Screening of crystals of space group Cmmm for a target volume per atom

Among 14 crystals of space group Cmmm, a crystal with a volume per atom of 14.20 Å³ (tolerance 0.50 Å³) was sought. Each candidate was calculated in turn with PBE in the unnamed code.

Known values of the mean atomic mass for the candidates are tabulated below.

| candidate | mean atomic mass (u) |
|---|---|
| PdWSi5 | 62 |
| Hg3IrN2 | 137 |
| MgB4C | 13 |
| AlO2 | 20 |
| Ge5F | 64 |
| Hf5PbO2 | 141 |
| BaSi2C2 | 44 |
| Si5P | 29 |
| Ga3B2As | 51 |
| GeP4 | 39 |
| Na2Ru | 49 |
| TiMoSi4 | 43 |
| Ag | 108 |
| Bi2S | 150 |

Earlier results for crystals of space group Cmmm showed that those with a higher mean atomic mass mostly had a larger volume per atom. This trend was used to choose the next candidate.

The search started with Hg3IrN2, which gave 22.34 Å³. To bring the value down, a lower mean atomic mass was needed. Ge5F, at 64 u, was calculated and returned 24.43 Å³. With Ge5F, the value moved away from the target even though the mean atomic mass suggested otherwise. The search continued with this in mind. With the result too high, the search moved to a lower mean atomic mass: MgB4C (13 u), which gave 9.74 Å³. Drawing a straight line through the last two points gave a mean atomic mass of about 28 u. Si5P, with 29 u, was nearest among those left and yielded 17.90 Å³. A straight-line estimate through the two latest results pointed to a mean atomic mass near 22 u. Among the candidates left, AlO2 (20 u) was closest. Its result was 14.17 Å³. The requirement was met, and no further crystals were examined.